Calculations with PET-OMat-S in UPET are used to find, among 14 crystals that contain sulfur, one with a mean nearest-neighbour distance of 2.4488 Å within 0.0200 Å. Each calculation treats a single candidate. The candidates are listed below with their mean atomic mass, which is known beforehand.

| candidate | structure | mean atomic mass (u) |
|---|---|---|
| MgS | NiAs type | 28 |
| Cd2HgS3 | Cmc2_1 | 87 |
| Cs3RbGa4S8 | C2 | 64 |
| Zn6Se5S | P3m1 | 68 |
| In2Cu2TeS3 | C2 | 73 |
| Sn3TeSeS | Imm2 | 99 |
| Mg2TeS | P6_3mc | 52 |
| Li3PS4 | I-42m | 23 |
| GeAs2Te3S | Imm2 | 91 |
| Hg6TeSeS4 | P3m1 | 128 |
| MnWSeS | P3m1 | 87 |
| Cd4Hg2Se5S | P3m1 | 106 |
| Y2MgSnS6 | P-6m2 | 51 |
| Pb2TeS | Fmmm | 144 |

In earlier results for crystals that contain sulfur, the mean atomic mass and the mean nearest-neighbour distance mostly rise together, a higher mean atomic mass corresponding to a larger mean nearest-neighbour distance. This trend directs the search.

Cd2HgS3 is calculated first and gives 2.5745 Å. The result exceeds the target. The next candidate is therefore Zn6Se5S, whose mean atomic mass is lower at 68 u. Its result is 2.4510 Å. With this result the search among the crystals is complete, after two runs.